We look for the biaxial strain in the (010) plane that brings the volume per atom of PbO (Pmn2_1) to 19.48 Å³, allowing a deviation of 0.04 Å³. The runs are rev-vdW-DF2 calculations carried out in VASP. Calculations are available only at -1.6, -0.8, 0, +0.8 and +1.6 %, so the answer has to be chosen from among these settings.

Starting at -0.8 %, the result is 18.88 Å³. The result up to now is too low. It is known that stretching a crystal usually gives it more volume, so the setting should be changed in that sense, and we therefore try +0.8 %, obtaining 19.27 Å³. On a straight line through the last two points, the target lies at about +1.66 %. The closest setting we can use is +1.6 %, and there the result is 19.47 Å³. That is close enough to the target, and the search is complete after three runs.